Which of the 14 crystals that contain tin reaches an effective electron mass of 0.358 mₑ, within 0.020 mₑ? The candidates are calculated in turn with r2SCAN, using VASP 6.6.1. Before the present calculations, all structures were relaxed with PBE. The table below lists the minimum direct gap of every candidate, taken from earlier calculations.

```
candidate,minimum direct gap (eV)
SiGeSn2O8 (Pm),1.83
Si4SnC5 (I-4m2),1.57
Ge2Sn2Te3Se (Cm),0.59
Na4SnS4 (P-42_1c),2.56
Ba3Ti2SnO9 (Cmmm),2.65
HfSnO4 (P2_1/m),3.26
Zn4SiGeSn2N8 (P1),1.50
CaSnO3 (cubic perovskite),3.12
HfZn2SnO6 (R3),3.10
SrSc2SnO6 (R3),3.79
Mg2TiSnO6 (P4mm),3.15
Si6SnC7 (R3m),2.71
Mg4SiSnO8 (F-43m),3.70
SnSiO4 (I-4),3.93
```

Since earlier results for crystals that contain tin show that a larger minimum direct gap mostly comes with a larger effective electron mass, the candidates are chosen with this in mind.

For SiGeSn2O8, taken first, the result is 0.244 mₑ.

Too low. We move to a larger minimum direct gap and take Na4SnS4, whose minimum direct gap is 2.56 eV. The result is 0.362 mₑ.

Na4SnS4 meets the target with 0.362 mₑ.